We seek, among 11 films that contain tellurium, a crystal with an electron affinity of 4.372 eV to within 0.060 eV. Each candidate is calculated in turn with LDA, using PySCF 2.15.1. The crystal structures used here had been relaxed beforehand with PBE. For each of the candidates, the band gap has been determined in previous calculations. The values are as follows.

```
candidate          crystal structure                     film  band gap (eV)
TlMo3Te3(0001)                P6_3/m                    9.2 Å           0.20
Pb2TeS(11-20)                   R-3m                    4.4 Å           1.41
Li2Te(111)                         –  11 Å, Li at the surface           2.99
Ge2SnTe3(010)                     Cm                    6.5 Å           0.55
CdTe(10-10)                 wurtzite                    4.0 Å           1.75
Hg2TeSe(11-20)                  P3m1                    9.1 Å           0.74
GeSn4Te4Se(11-20)                R3m                    8.8 Å           0.65
Ge2SnTe2S(010)                    Cm                    4.2 Å           1.00
PbTe(001)                  rock salt                    9.8 Å           0.81
Li4In2Te3(111)                     –  11 Å, In at the surface           1.62
Pb3Te2Se(10-10)                P-3m1                   15.8 Å           0.55
```

Earlier results for films that contain tellurium show that those with a larger band gap mostly have a smaller electron affinity. This guides the choice among the candidates.

The search starts with Ge2SnTe2S(010), and the result is 4.093 eV.

The value is below the target, and the next candidate is therefore Hg2TeSe(11-20), whose band gap of 0.74 eV is smaller. Its result is 4.719 eV.

On a linear estimate from the last two results, the target corresponds to a band gap of roughly 0.88 eV. The closest remaining candidate is PbTe(001), at 0.81 eV, which yields 4.174 eV.

The search ends after three runs without a crystal that meets the requirement. Both the values obtained and the guiding rule indicate that a band gap between 0.74 eV and 0.81 eV would be needed, yet no untried candidate has a band gap in that range. Of the crystals examined, PbTe(001) came nearest, with 4.174 eV.